The question is at which biaxial strain in the (001) plane the minimum optical phonon frequency of BeO (P4_2/mnm) equals 178.6 cm⁻¹, to within 0.5 cm⁻¹. It is answered by PBEsol calculations carried out in VASP. Runs are available only at the following settings: -1, -0.5, 0, +0.5 and +1 %.

Run 1, at 0 %: 181.3 cm⁻¹.

This is above the target. One run does not show in which direction to move, so a second run is made at −1 %. It gives 175.7 cm⁻¹.

From a linear estimate the target lies at about −0.48 %. At −0.5 %, the nearest available setting, the value is 178.6 cm⁻¹.

This meets the target within the tolerance, which concludes the search.